Which of 14 sheets that contain tellurium has an electron affinity of 4.28 eV, within 0.04 eV? The electron affinity is calculated for one candidate at a time. The calculations use HSE06@PBE in GPAW. The geometries were not relaxed in this step. They had been relaxed with rev-vdW-DF2 before.

Earlier calculations give the band gap of each candidate. The table lists them.

```
candidate                    form  band gap (eV)
WMoTe2Se2                2 layers          1.517
WTeSe                    4 layers          1.158
Ge2Bi3SbTe8          single layer          1.336
Sn2TeSe                  2 layers          1.045
GeBiSbTe4                2 layers          0.778
CdPTe3                   2 layers          1.236
WMoTe3Se                 2 layers          1.378
Sb4Te5Se                 2 layers          0.544
GeTe                 single layer          0.486
SnBiSbTe4                2 layers          0.669
GeSnTe2              single layer          1.060
Ge4TeSe3             single layer          1.316
GeBi2Te4     parallel, Te over Te          1.294
Sn2BiSb3Te8          single layer          0.862
```

Earlier results cover sheets that contain tellurium. In them, the electron affinity is mostly smaller where the band gap is larger. This helps decide which candidate to try.

First comes WMoTe2Se2. Its result is 3.46 eV.

Too low. The next candidate needs a smaller band gap. That is Sn2BiSb3Te8, at 0.862 eV. Its result is 4.08 eV.

Use a straight line through the two latest results. It suggests a band gap of about 0.651 eV. The nearest candidate left is SnBiSbTe4, at 0.669 eV. It gives 4.19 eV.

The last two results define a straight line. That line meets the target at a band gap near 0.511 eV. So GeTe is next, at 0.486 eV. It yields 4.40 eV.

Draw a straight line through the last two results. It reaches the target near a band gap of 0.591 eV. The closest remaining candidate is Sb4Te5Se, with 0.544 eV. Its result is 4.27 eV.

The value lies within the tolerance. The crystal we wanted has been found.